**A search among point defects in crystals that contain arsenic for a chosen change in volume per atom**

Which of 12 point defects in crystals that contain arsenic has a change in volume per atom of -1.23 %, within 0.09 %? The change in volume per atom is calculated for one candidate at a time, with PBEsol in the unnamed code.

Earlier calculations give the distance to the site's neighbours of each candidate. The table lists them.

| candidate | crystal structure | defect | mean distance to neighbours (Å) |
|---|---|---|---|
| Ga2AsP | Cm | 12.5% O, +2% biaxial strain in the (010) plane | 2.1610 |
| Ga2In5As7 | R3m | Sn-doped, cell of 42 atoms | 2.7004 |
| Al3AsN2 | I-4m2 | 20% Se, −0.75% biaxial strain in the (001) plane | 2.3964 |
| Cu3AsS4 | I-42m | Ge-doped, cell of 32 atoms | 2.2587 |
| Ga2In2AsN3 | R3m | Pb-doped, cell of 32 atoms | 2.2863 |
| AlAs | zinc blende | P-doped, cell of 54 atoms | 2.5030 |
| GaIn2AsP2 | Cm | Pb-doped, cell of 36 atoms | 2.7013 |
| GaAs | zinc blende | Na-doped, cell of 32 atoms | 2.6776 |
| Cd3As2 | P4_2/nmc | Te-doped, cell of 40 atoms | 2.9980 |
| Ga5InBAs7 | R3m | Cd-doped, cell of 56 atoms | 2.5610 |
| Ga6Sb3As2P | Cm | Te-doped, cell of 24 atoms | 2.7213 |
| GaAlAs2 | P3m1 | Pb-doped, cell of 48 atoms | 2.7035 |

Among point defects in crystals that contain arsenic, a larger distance to the site's neighbours mostly goes with a larger change in volume per atom. Earlier results show this. We use it to pick the next candidate.

1. First up: Cd-doped Ga5InBAs7, with a change in volume per atom of -0.36 %.
2. Too high. We move to a smaller distance to the site's neighbours and pick Al3AsN2 with 20% Se (2.3964 Å). The result is 0.06 %.
3. The result for Al3AsN2 with 20% Se moved away from the target. The rule of thumb failed here. Distance to the site's neighbours is not all that counts. The search goes on. Since the value is too high, we move to Ga2AsP with 12.5% O, which has a smaller distance to the site's neighbours (2.1610 Å). The result is -1.21 %.

It meets the tolerance. This crystal is the answer, found after three runs.